My question here is simple: what biaxial strain in the (0001) plane brings the volume per atom of AlBiO3 (R-3) to 13.830 Å³, give or take 0.009 Å³? To find out, I ran MACE-MPA-0+D3(BJ) calculations in MACE. Only the following settings could be computed: -1.2, 0, +1.2 and +2.4 %.

I started at 0 % and got 13.942 Å³.

The result is too high, and I do not yet know which way to turn. At +1.2 %, I get 13.825 Å³. That is close enough to the target of 13.830 Å³, so the search ends after two runs.